Adjusting biaxial strain in the (0001) plane to reach a specified mean nearest-neighbour distance in Lu2YSc3O9 (P3m1)

Which biaxial strain in the (0001) plane gives Lu2YSc3O9 (P3m1) a mean nearest-neighbour distance of 2.1459 Å, to within 0.0030 Å? This is determined by calculations with PET-MAD-S 1.6 in UPET. Only the settings -3, -1.5, 0, +1.5 and +3 % are available for runs.

A first calculation at +1.5 % yields 2.1843 Å. Value too high. The correction follows from the fact that stretching a crystal usually moves its atoms apart, so −1.5 % is run next and gives 2.1476 Å. This is within the tolerance, and the search ends after two runs.